The question here is at which shear strain between [100] and [010] the minimum direct gap of K2NbSbO6 (Amm2) reaches 2.246 eV, within 0.004 eV. Calculations with r2SCAN in VASP are used to answer it. Runs are possible at 0, +1.5, +3 and +4.5 % and at no other setting.

We start at 0 %, which gives 2.259 eV.

The starting setting sat at the edge of what is available, and the value it produced is too high. That leaves only settings on one side. Running +1.5 % next gives 2.248 eV.

At +1.5 %, the result is 2.248 eV, which meets the target. The search took two runs.